**Screening crystals of space group P4/mmm for a target mean nearest-neighbour distance**

The aim is to find, among 13 crystals of space group P4/mmm, one with a mean nearest-neighbour distance of 2.5449 Å, to within 0.0300 Å. The mean nearest-neighbour distance is calculated with PBE+rVV10L in VASP 6.6.1, one candidate at a time.

Listed below is the mean atomic mass of each candidate, known beforehand.

| candidate | mean atomic mass (u) |
|---|---|
| ZrTiPb2O6 | 64.95 |
| Ca2FeCuO4 | 32.94 |
| Ba2TaGaO6 | 62.13 |
| ZrNbC2 | 52.04 |
| Ba2TiTaO6 | 59.95 |
| Al2NiPt | 76.93 |
| Mn2FePt | 90.20 |
| FeNi | 57.27 |
| TiNbC2 | 41.20 |
| HfSnSe4 | 102.18 |
| TaNbW2 | 160.38 |
| HfNbC2 | 73.85 |
| Ba3ZrHf2O9 | 66.95 |

For crystals of space group P4/mmm, earlier data link a higher mean atomic mass to a larger mean nearest-neighbour distance in most cases, and this steers the selection.

Candidate one is ZrTiPb2O6: 2.1534 Å.

Below target. Next is HfSnSe4, whose mean atomic mass is higher, at 102.18 u. It returns 2.8322 Å.

A straight line through the last two results puts the target at a mean atomic mass of about 86.42 u. Of those left, Mn2FePt comes nearest (90.20 u) and gives 2.5285 Å.

That matches the target of 2.5449 Å within the tolerance, so this is the crystal looked for, found after three runs.